The aim is to find the biaxial strain in the (001) plane at which the density of SmPtSi3 (I4mm) comes to 7.99 g/cm³, within 0.01 g/cm³. Calculations with SevenNet-l3i5 in SevenNet are used for this. The runs are restricted to the settings -1.5, -1, -0.5 and 0 %. Intermediate values cannot be computed.

The first run, at −1 %, gives 8.02 g/cm³. The value obtained is too high. Physically, stretching a crystal usually lowers its density. The search accordingly proceeds to 0 %, with a result of 7.95 g/cm³. From a straight line through the last two points, about −0.57 % is expected to meet the target. The nearest setting is −0.5 %, and it gives 7.99 g/cm³. This value meets the tolerance, and no further runs are needed.

The runs described above are tabulated here in chronological order.

```
strain (%),density (g/cm³)
-1,8.02
0,7.95
-0.5,7.99
```